The aim of this search is to find which of 14 crystals of space group I4/mmm has a density of 12.14 g/cm³, within 0.50 g/cm³. The density is calculated with PBE in the unnamed code for one candidate at a time. Each candidate's mean atomic mass is known from the outset and is listed below.

| candidate | mean atomic mass (u) |
|---|---|
| AlB2As3 | 45.56 |
| Zr4Al2C | 61.55 |
| Rb4SbP3 | 69.57 |
| Ca2Zr2N | 55.32 |
| CsNi2 | 83.43 |
| NbW2 | 153.53 |
| CoSi2 | 38.37 |
| K2H | 26.40 |
| CsZn3 | 82.26 |
| WMo3 | 117.92 |
| Mg2ZnTe3 | 82.80 |
| Si2C3 | 18.44 |
| BP3 | 25.93 |
| Zr2W5B | 139.06 |

Among crystals of space group I4/mmm, earlier results show that those with a higher mean atomic mass mostly also have a higher density. This trend guided the choice of candidates.

1. Starting with Si2C3, the calculated density is 3.58 g/cm³.
2. Since the result lies below the target, the next candidate should have a higher mean atomic mass. This is CsNi2, with 83.43 u, and its calculation gives 6.14 g/cm³.
3. As this is below the target, the next candidate is Zr2W5B, whose mean atomic mass of 139.06 u is higher. Its calculation yields 13.87 g/cm³.
4. A linear estimate from the two most recent results places the target near a mean atomic mass of 126.61 u. Among the crystals left, WMo3, with 117.92 u, is closest and yields 12.08 g/cm³.

This crystal is therefore the one that was sought, found after four runs.